Candidate by candidate, PBEsol calculations in Quantum ESPRESSO 7.5 test 12 crystals of three elements for an effective hole mass within 0.040 mₑ of 0.539 mₑ.

The following table collects the band gap of each candidate, as known from earlier calculations.

```
candidate          band gap (eV)
Sr4TeS3 (Pm-3m)             2.00
Ba4S3O (Pm-3m)              1.46
Al3InAs4 (R3m)              0.90
Pb5TeS4 (I-4m2)             0.39
CaBe2N2 (P-3m1)             1.85
Al3As2P (I-4m2)             1.33
ScAl3O6 (R-3)               4.90
ZrPb4O6 (R-3c)              1.49
Ba3Sc2O6 (I4/mmm)           2.01
K2IBr (P4/mmm)              4.04
Mg3Zn5O8 (Cm)               1.48
B2CS (I-42d)                1.18
```

Earlier data on crystals of three elements suggest that the band gap and the effective hole mass rise together: a larger band gap mostly comes with a larger effective hole mass. The choice of candidates follows this. Ba4S3O goes first, with an effective hole mass of 1.184 mₑ. Too high. We turn to Pb5TeS4, whose band gap is smaller at 0.39 eV, and obtain 0.570 mₑ. This is the crystal the search is after, found after two runs.